Among 14 crystals that contain cadmium, we look for one with an effective electron mass of 0.04 mₑ within 0.01 mₑ. The effective electron mass is calculated for one candidate at a time with LDA in Quantum ESPRESSO 7.5. Before these calculations, the structures were relaxed with PBEsol. Previous calculations give the band gap of all candidates. They are shown in the following table.

| candidate | band gap (eV) |
|---|---|
| Zr2CdHgS6 (R32) | 0.711 |
| ZnCd2SeS2 (P3m1) | 0.463 |
| Be5CdSe6 (P3m1) | 1.342 |
| MgCdSe2 (P3m1) | 1.144 |
| MgZn2Cd3S6 (P3m1) | 1.216 |
| Be2CdN2 (P-3m1) | 1.343 |
| CdTe (zinc blende) | 0.486 |
| CdSe2O5 (C2/c) | 2.963 |
| CdS (P6_3mc) | 0.849 |
| Zn2BeCd3S6 (P3m1) | 1.254 |
| Mg3CdS4 (P-43m) | 2.489 |
| CsKCd2Cl6 (Fm-3m) | 1.480 |
| CdS (zinc blende) | 0.831 |
| ZnCdSe2 (P3m1) | 0.481 |

For crystals that contain cadmium, earlier results link the band gap to the effective electron mass. Those with a larger band gap mostly have a larger effective electron mass. The search makes use of this trend.

1. The first candidate is Be2CdN2, with an effective electron mass of 0.24 mₑ.
2. The value lies above the target. The next choice is CdTe, with a smaller band gap of 0.486 eV. It gives 0.04 mₑ.

This value is within the tolerance. The search ends with this crystal, after two runs.